Finding the biaxial strain in the (001) plane that gives Sc2Ni3Ru3C2 (P-4m2) a chosen mean nearest-neighbour distance

This search looks for the biaxial strain in the (001) plane at which the mean nearest-neighbour distance of Sc2Ni3Ru3C2 (P-4m2) equals 2.1269 Å, to within 0.0010 Å. All runs are done with r2SCAN in the unnamed plane-wave code. Only -2, -1, 0, +1 and +2 % are possible as settings for the runs.

The first run, at 0 %, gives 2.1225 Å.

The current result is too low, and stretching a crystal usually moves its atoms apart. The search therefore continues with +2 %, which gives 2.1305 Å.

Drawing a straight line through the last two results puts the target near +1.1 %. The next run is at +1 %, the nearest setting available, and gives 2.1271 Å.

This is within the tolerance. The search is complete.